To determine the strain along [001] under uniaxial stress that gives ZnTe (zinc blende) a transverse strain of -0.580 % (within 0.060 %), I performed calculations with PET-OMAD-S in UPET. Calculations are available only at the following settings: -1.6, -0.8, +0.8 and +1.6 %.

I started the search at +0.8 %, where the value comes out as -0.277 %.

It is known that a crystal that is stretched in one direction usually shrinks across it. With the current value too high, this points me towards +1.6 %, where the result is -0.555 %. The result falls within the tolerance, and two runs were enough to reach it.